The question is which of 14 crystals that contain gallium has a band gap of 2.699 eV, within 0.100 eV. Candidates were calculated one after another with HSE06@PBE using GPAW. Before the present calculations, all structures had been relaxed using PBEsol.

For all candidates, the mean atomic mass is known in advance, as listed below.

```
candidate,mean atomic mass (u)
TaGaO4 (I4_1/amd),52.44
Ga4Te3Se3 (C2),89.86
LiGaS2 (I-42d),35.20
AlGa5N6 (R3),38.30
Al2Ga3P5 (Imm2),41.80
ZnGa2Se4 (Ama2),74.39
AlGa3Sb2As2 (Pm),78.69
YGaN2 (R-3m),46.66
Ga2CdSe4 (I-4),81.11
AlGaO3 (Imma),28.94
GaPb2SbO6 (P4/mmm),70.19
Al3Ga4As7 (P1),63.16
Al5GaSb4P2 (Cm),62.80
Al2GaInSbAs3 (P2_1),73.13
```

The selection was guided by earlier results for crystals that contain gallium, in which a higher mean atomic mass is mostly accompanied by a smaller band gap.

For Ga4Te3Se3, the first candidate, the calculation gave 1.172 eV. A crystal with a lower mean atomic mass was needed after this low value, and GaPb2SbO6, at 70.19 u, was calculated, giving 1.863 eV. A straight line through the last two results places the target at a mean atomic mass of about 46.39 u. Of the remaining candidates, YGaN2 comes nearest (46.66 u), and it gave 2.734 eV. With this, the sought crystal was found after three runs in total.